# A target density among crystals that contain oxygen

Among 9 crystals that contain oxygen I want to find one with a density of 5.1 g/cm³, within 0.1 g/cm³. The density is computed with SevenNet-l3i5 in SevenNet 0.13.0 for one candidate after another.

The table below lists the mean atomic mass of each candidate, which is already known.

\begin{tabular}{lrr}
\hline
candidate & structure & mean atomic mass (u) \\
\hline
ZrHfO4 & P2\_1/c & 55.62 \\
Zr2HfSnO8 & P-1 & 50.64 \\
TiSi3O8 & C2/m & 21.68 \\
Sr6SiGeO2 & Imm2 & 65.84 \\
Mg4GaCuO6 & P2/m & 27.21 \\
Zn3GaInO6 & R3m & 43.33 \\
TiTaPb2O6 & P4/mmm & 73.92 \\
NaInO2 & R-3m & 42.45 \\
LiAl4Cu3O8 & C2 & 27.09 \\
\hline
\end{tabular}

Within crystals that contain oxygen, earlier results point to a trend: the mean atomic mass and the density mostly increase together. I choose the next candidate with this in mind. To begin, I calculate TiTaPb2O6 and obtain a density of 9.3 g/cm³. Since the value lies above the target, I choose a crystal with a lower mean atomic mass. This is Mg4GaCuO6 (27.21 u), which gives 4.6 g/cm³. Since the value lies below the target, I choose a crystal with a higher mean atomic mass. This is NaInO2 (42.45 u), which gives 5.4 g/cm³. Let me sum up where the search stands after three runs. Judging by the results and the rule I followed, the mean atomic mass I need lies between 27.21 u and 42.45 u. No candidate left untried has a mean atomic mass in that window. The best I found was 5.4 g/cm³, for NaInO2.